**Candidates from crystals of space group R32 with a required density**

We look for a crystal among 10 crystals of space group R32 whose density is 5.773 g/cm³, to within 0.100 g/cm³. Each candidate is calculated in turn with WC, using SIESTA.

Each candidate's mean atomic mass, which is known beforehand, is given below.

```
candidate  mean atomic mass (u)
CdSiO3                       38
AlAg3O3                      57
Nb3V3Sn2                     84
LaAl2BiO6                    50
Ag3BO3                       55
GaAg3O3                      63
Al5Mo                        38
LaYAl2O6                     38
MgSiO3                       20
Al5W                         53
```

For crystals of space group R32, previous results indicate that the density is mostly higher where the mean atomic mass is higher. This trend is used to choose candidates.

For Nb3V3Sn2, the first crystal calculated, the result is 8.276 g/cm³. Since the value is too high, the next candidate is Al5W, with a lower mean atomic mass of 53 u. Its result is 5.777 g/cm³. This crystal is the one sought, and the search ends with two runs in total.